The target is a minimum direct gap of 2.695 eV, with a tolerance of 0.060 eV, among 10 crystals of space group Pmmn. Each candidate is calculated separately with LDA in SIESTA.

Earlier calculations already provide the volume per atom of all candidates:

```json
[
  {"candidate": "MgPbS2", "volume per atom (Å³)": 21.536},
  {"candidate": "ZrIN", "volume per atom (Å³)": 23.027},
  {"candidate": "Ta2O5", "volume per atom (Å³)": 13.450},
  {"candidate": "ZrBrN", "volume per atom (Å³)": 20.342},
  {"candidate": "WMoTe4", "volume per atom (Å³)": 24.418},
  {"candidate": "WMoS4", "volume per atom (Å³)": 16.958},
  {"candidate": "ZnPbS2", "volume per atom (Å³)": 20.441},
  {"candidate": "WMoSe4", "volume per atom (Å³)": 19.822},
  {"candidate": "CdPbS2", "volume per atom (Å³)": 22.303},
  {"candidate": "Nb2O5", "volume per atom (Å³)": 13.623}
]
```

Earlier results for crystals of space group Pmmn show that those with a larger volume per atom mostly have a smaller minimum direct gap. That guides the choice of the next candidate.

The search begins with CdPbS2, which gives 1.376 eV. The last result lies below the target. Going to a smaller volume per atom, the choice is Nb2O5 with 13.623 Å³, giving 2.541 eV. The result is below the target, so I moved to a crystal with a smaller volume per atom, namely Ta2O5 at 13.450 Å³. It gives 2.705 eV. After three runs, the target is met by Ta2O5 with 2.705 eV.